Here is a search problem. For RbI (CsCl type), at which biaxial strain in the (001) plane does the mean nearest-neighbour distance come to 3.759 Å within 0.004 Å? The runs use PET-MAD-S 1.6+D3(BJ) in UPET. The available settings are limited to -2, -1, 0, +1 and +2 %.

Our first try is at +2 %, and it comes out at 3.833 Å. So far the result is too high. Here it helps that stretching a crystal usually moves its atoms apart. Following that, we move to 0 %, which gives 3.790 Å.

Drawing a straight line through the last two points, we expect the target near -1.4 %. We run the closest setting, -1 %, and get 3.767 Å. That step helped but fell short. Going on to -2 % gives 3.747 Å. No setting meets the target. The neighbouring settings -2 % and -1 % give results on either side of 3.759 Å, yet both miss the tolerance. Of the two, -1 % comes closest with 3.767 Å. Drawing a straight line between them, we would expect the target at about -1.4 %.

For reference, here are all the runs from this exercise, in the order they were carried out.

| strain (%) | mean nearest-neighbour distance (Å) |
|---|---|
| 2 | 3.833 |
| 0 | 3.790 |
| -1 | 3.767 |
| -2 | 3.747 |